Finding the thickness of a film with (110) faces that gives HgS (zinc blende) the wanted band gap

The band gap of HgS (zinc blende) depends on the thickness of a film with (110) faces. Target: 0.701 eV, tolerance 0.020 eV. Each run is a PBEsol calculation in VASP 6.6.1. The calculations cover 6.3, 8.4, 10.4 and 12.5 Å. No other settings are available.

The first run is at 10.4 Å. It gives 0.504 eV. The value is below target. To find the direction, we run at 12.5 Å. Result: 0.412 eV.

The change made it worse. We reverse and run at 6.3 Å. It gives 0.855 eV. The results at 6.3 Å and 10.4 Å bracket the target. We run at 8.4 Å. Result: 0.713 eV. This falls within the tolerance, and the search is done.